### How the biaxial strain in the (001) plane sets the Young's modulus of Na2HgO2 (I4/mmm)

The question here is at which biaxial strain in the (001) plane the Young's modulus of Na2HgO2 (I4/mmm) comes to 66.3 GPa, to within 0.7 GPa. Calculations with PBEsol in Quantum ESPRESSO 7.5 are used to find it. We are restricted here to a fixed set of settings, namely -4.5, -3, -1.5 and 0 %.

Our starting point is -4.5 %. There the result is 71.4 GPa. Too high at the first, end-of-range setting. That leaves settings on one side only. The next, -1.5 %, gives 64.7 GPa. The results at -4.5 % and -1.5 % bracket the target. A run at -3 %, in between, gives 68.4 GPa. No available setting meets the target of 66.3 GPa. It lies between the results for the neighbouring settings -3 % and -1.5 %, yet both miss it by more than the tolerance. The best we can offer is -1.5 %, which gives 64.7 GPa, and a linear interpolation puts the target at roughly -2.1 %.